**Selection from crystals that contain nitrogen by minimum direct gap**

Using HSE06 in VASP, we calculate the minimum direct gap of 8 crystals that contain nitrogen in sequence until one reaches 3.2 eV within 0.1 eV. Prior relaxation of the structures used r2SCAN+rVV10.

Known values of mean atomic mass for the candidates are as follows.

| candidate | mean atomic mass (u) |
|---|---|
| GaBPN (Pmm2) | 31.38 |
| B3PN2 (R32) | 15.24 |
| Al2B2PN3 (P-6m2) | 18.57 |
| Ga2PN (Amm2) | 46.11 |
| B2PN (Amm2) | 16.65 |
| B3AsN2 (R32) | 22.56 |
| InBN2 (Pmm2) | 38.41 |
| ScBN2 (Pmm2) | 20.95 |

Prior data on crystals that contain nitrogen link a higher mean atomic mass with a smaller minimum direct gap in most cases. This relation directs the search.

1. First, InBN2 is calculated, yielding 1.4 eV.
2. The result falls short of the target. We turn to B3PN2, whose mean atomic mass is lower at 15.24 u, and obtain 3.1 eV.

With the target of 3.2 eV met, this crystal is the one sought, found after two runs.